A target elastic constant C11 among crystals that contain gallium

Goal: find, among 16 crystals that contain gallium, a crystal whose elastic constant C11 is 97.07 GPa within 2.00 GPa. Calculations use GFN1-xTB in tblite, one candidate at a time.

Earlier calculations already give the mean nearest-neighbour distance of every candidate, listed below.

```
candidate,structure,mean nearest-neighbour distance (Å)
Ga4SbAs2P,I-42m,2.485
AlGa2P3,I-4m2,2.420
AlGaInAs3,P3m1,2.476
Ga7SbAs6,I-4m2,2.514
Al2GaInP4,R3m,2.414
Al6GaBAs8,P3m1,2.353
Ga5SbAs6,P31m,2.494
Ga3As2P,I-4m2,2.471
Al4Ga2As5P,P3m1,2.420
Al3Ga2As3P2,R3m,2.412
Al2Ga2BP5,R3m,2.294
Ga2InAs2P,I-4m2,2.475
Ga5As4P,I-4,2.472
GaAl3As4,P3m1,2.426
Ga3AlAs4,P3m1,2.467
AlGa2P3,P3m1,2.420
```

Among crystals that contain gallium, a larger mean nearest-neighbour distance has mostly gone with a lower elastic constant C11 in earlier results, so the choice is made with that in mind. First candidate: Ga2InAs2P, with an elastic constant C11 of 107.03 GPa. With the value too high, Ga7SbAs6 comes next for its larger mean nearest-neighbour distance of 2.514 Å, and it gives 96.06 GPa. Close enough to 97.07 GPa. This crystal is the one, found after two runs.